**Progress on finding the pressure that gives Ga3InSe2S2 (P3m1) the wanted lattice parameter c**

Using PBE+D3(BJ) in GPAW 26.7.0, we searched for the pressure that brings the lattice parameter c of Ga3InSe2S2 (P3m1) to 15.74 Å, with a tolerance of 0.06 Å. The calculations could only be carried out at 0, 1, 2, 3 and 4 GPa, so the answer has to be read from these settings.

The first run, at 4 GPa, gave 15.18 Å. Since pressure usually shortens the lattice parameters, and the value found so far was too low, the search shifted to 3 GPa, where the result was 15.30 Å. A linear estimate from the latest two points places the target at roughly −0.7 GPa, and the run at the nearest setting, 0 GPa, returned 15.91 Å. The last two runs, joined by a straight line, point to about 0.8 GPa. At 1 GPa, the nearest setting we could use, the calculation gave 15.63 Å. The settings 0 GPa and 1 GPa are neighbours, and the target of 15.74 Å lies between their results, yet both miss it by more than the tolerance allows. The closest result came from 1 GPa, at 15.63 Å, and a linear interpolation suggests the target would be reached at about 0.6 GPa.